Of 15 crystals that contain strontium, I want the one whose volume per atom is 42.4 Å³, within 1.0 Å³. Calculations with PBEsol in VASP are done for one candidate at a time.

The mean atomic mass of each candidate is already known and is listed below.

| candidate | mean atomic mass (u) |
|---|---|
| SrO (rock salt) | 51.8 |
| SrMg3O4 (P4mm) | 28.1 |
| Rb3Sr (Cu3Au type) | 86.0 |
| SrTe (rock salt) | 107.6 |
| SrO (P2_1/m) | 51.8 |
| Sr2PbSe3 (Cmmm) | 103.2 |
| SrLaF5 (P4/mmm) | 45.9 |
| SrTiO3 (I4/mcm) | 36.7 |
| Sr3Mg (Cu3Au type) | 71.8 |
| SrCoO3 (cubic perovskite) | 38.9 |
| SrTe (WC type) | 107.6 |
| SrVO3 (cubic perovskite) | 37.3 |
| Ba5Sr3Ti8O24 (P2) | 42.9 |
| SrCl (rock salt) | 61.5 |
| SrB4 (I4/mmm) | 26.2 |

The choice is guided by earlier results for crystals that contain strontium. In these, crystals with a higher mean atomic mass mostly also have a larger volume per atom.

The calculation for SrLaF5, the first candidate, gives 13.5 Å³.

The result is below the target. I turn to a crystal with a higher mean atomic mass, Rb3Sr (86.0 u), which gives 75.4 Å³.

A linear estimate from the last two results gives a mean atomic mass of about 64.6 u. The closest remaining candidate is SrCl (61.5 u). Its result is 25.9 Å³.

The last two results, on a straight line, call for a mean atomic mass near 69.7 u. Sr3Mg comes closest with 71.8 u and gives 43.1 Å³.

The search is complete after four runs, since this crystal is the one that was looked for.